The question is at which share of Zn replaced by Mg the volume per atom of Zn2SnO4 (spinel) reaches 11.63 Å³, within 0.02 Å³. I answered it with MACE-MPA-0 calculations in MACE 0.3.16. The settings available to me are 0, 25, 50, 75 and 100 %, and nothing in between.

Starting at 0 %, I got 11.97 Å³.

My first run sat at the very end of the available settings. Its value came out too high. So the search can only move in one direction. I ran 25 % next. The result is 11.88 Å³.

From the last two runs, a linear estimate gives about 94 %. The closest available choice is 100 %. The result there is 11.62 Å³.

This one is within the tolerance. The search is finished.

Here are all the runs, in the order I made them.

```
share replaced (%)  volume per atom (Å³)
0                                  11.97
25                                 11.88
100                                11.62
```